To find the share of Ni replaced by Ag at which MgNiSb (half-Heusler) has a bulk modulus of 75.19 GPa (within 1.00 GPa), calculations were run with PBEsol using VASP. Within this data set, results can only be looked up at 0, 25, 50, 75 and 100 %.

The first run, at 100 %, gives 67.46 GPa. The search started at one end of the available settings. That first value is too low, so the remaining candidates all lie on one side, and 75 % comes next. Its result is 71.85 GPa. Following a straight line through the two most recent runs, the target would be met at roughly 56 %. At 50 %, the nearest setting, the result is 77.78 GPa. The search ends without a match. Of the available settings, 50 % and 75 % are neighbours, and their results fall on either side of 75.19 GPa. Neither lies within the tolerance. The nearer one is 50 %, at 77.78 GPa. Interpolating linearly between them gives about 61 % for the target.

Below, the runs described in this section are gathered in one table, kept in the order in which they were made.

| share replaced (%) | bulk modulus (GPa) |
|---|---|
| 100 | 67.46 |
| 75 | 71.85 |
| 50 | 77.78 |